### Identifying which of the crystals that contain germanium meets a set maximum zone-centre phonon frequency without LO shift

This search looked for a crystal among 10 crystals that contain germanium whose maximum zone-centre phonon frequency without LO shift was 927.34 cm⁻¹ to within 30.00 cm⁻¹. Each candidate was calculated separately with PET-OMAD-S in UPET.

Earlier calculations had already given volume per atom for every candidate. These values are listed below.

| candidate | structure | volume per atom (Å³) |
|---|---|---|
| Hf3Ge3N8 | P-6 | 14.530 |
| La2SiGe | Amm2 | 25.661 |
| ZrSiGe4N8 | R3m | 10.348 |
| Ti2TaPd3Ge3 | Amm2 | 15.306 |
| CaNi2Ge2 | I4/mmm | 16.063 |
| Si5Ge3Sn4 | Cm | 27.366 |
| SiGe2Pb | P-4m2 | 25.930 |
| TiVGe4 | F222 | 14.861 |
| GaGeSbTe4 | I-4m2 | 28.230 |
| Si3Ge3N8 | R3 | 10.436 |

The choice was guided by earlier results for crystals that contain germanium: in most of them, a larger volume per atom came with a lower maximum zone-centre phonon frequency without LO shift.

1. The first calculation, for Ti2TaPd3Ge3, gave 267.00 cm⁻¹.
2. The result was below the target, so the next candidate had a smaller volume per atom. This was ZrSiGe4N8 (10.348 Å³), which gave 944.51 cm⁻¹.

With a result within the tolerance around the target of 927.34 cm⁻¹, this crystal was taken as the match after two runs.